### Screening crystals with the fcc structure for a target product of resistivity and mean free path

This search looks for a crystal with a product of resistivity and mean free path of 3.3 ×10⁻¹⁶ Ω m², within 0.2 ×10⁻¹⁶ Ω m², among 10 crystals with the fcc structure. The product of resistivity and mean free path is calculated with PBE in SIESTA, one candidate at a time.

Each candidate has a Fermi velocity from earlier calculations. These values are collected in the following table.

<table>
<tr><th>candidate</th><th>mean Fermi velocity (×10⁵ m/s)</th></tr>
<tr><td>Rh</td><td>5.8</td></tr>
<tr><td>Li</td><td>8.0</td></tr>
<tr><td>Cu</td><td>11.3</td></tr>
<tr><td>Na</td><td>11.1</td></tr>
<tr><td>Pb</td><td>13.6</td></tr>
<tr><td>Zr</td><td>4.8</td></tr>
<tr><td>La</td><td>4.1</td></tr>
<tr><td>Au</td><td>13.7</td></tr>
<tr><td>Ag</td><td>14.2</td></tr>
<tr><td>Ti</td><td>3.3</td></tr>
</table>

Among crystals with the fcc structure, a higher Fermi velocity mostly goes with a larger product of resistivity and mean free path. The search uses this to choose the next candidate.

The search starts with Cu. The result is 6.7 ×10⁻¹⁶ Ω m². This result is too high. The next candidate therefore has a lower Fermi velocity. It is Rh, with a Fermi velocity of 5.8 ×10⁵ m/s. Its result is 3.3 ×10⁻¹⁶ Ω m². Its result matches the target of 3.3 ×10⁻¹⁶ Ω m² within the tolerance. This crystal is the one sought.